**A target volume per atom among crystals that contain hafnium**

Which of 9 crystals that contain hafnium comes to a volume per atom of 13.94 Å³, within 0.30 Å³, is found by calculating the candidates one after another with SevenNet-l3i5 in SevenNet.

Each candidate comes with a known mean atomic mass, as listed here.

| candidate | structure | mean atomic mass (u) |
|---|---|---|
| HfVSe4 | Pc | 90.89 |
| HfTiO4 | P-4m2 | 48.39 |
| HfNbRu2O8 | P2/m | 50.13 |
| BaHf2PbO6 | I4mm | 79.75 |
| HfTiMo2 | P2/m | 104.56 |
| HfAl2CN2 | I4/mmm | 45.41 |
| BaSr2Hf3O9 | P-3m1 | 66.14 |
| BaSrHf2O6 | P4/mmm | 67.79 |
| ZrHf3Si8 | Cm | 70.95 |

Among crystals that contain hafnium, a higher mean atomic mass has mostly gone together with a larger volume per atom in earlier results, and the search makes use of this.

First in line is BaSrHf2O6, with a result of 14.52 Å³. Too high, so we move to a lower mean atomic mass. The choice is BaSr2Hf3O9, whose mean atomic mass is 66.14 u, and its result is 14.41 Å³. The result is above the target. Turning to a crystal with a lower mean atomic mass, we pick HfNbRu2O8 (50.13 u) and get 11.67 Å³. That is where the search ends without a match. Judging by the results so far and the rule that guided the search, the crystal we are after should have a mean atomic mass between 50.13 u and 66.14 u, yet none of the candidates not yet tried falls in that range. The closest result, 14.41 Å³, came from BaSr2Hf3O9.